At what biaxial strain in the (0001) plane does ZnS (P6_3mc) have a maximum zone-centre phonon frequency without LO shift of 366.23 cm⁻¹, within 1.00 cm⁻¹? PBEsol runs in VASP 6.6.1 are used to find out. The available settings are -4.5, -3, -1.5 and 0 %, and nothing in between can be run.

The first run, at 0 %, gives 339.32 cm⁻¹. Already at an end of the range, the first run gave a value that is too low. That leaves settings on one side only. Next is -1.5 %, which gives 347.42 cm⁻¹. The last two results, joined by a straight line, point to about -5.0 %. At -4.5 %, the closest setting, the value is 366.67 cm⁻¹. That is within the tolerance of the target, so the search ends.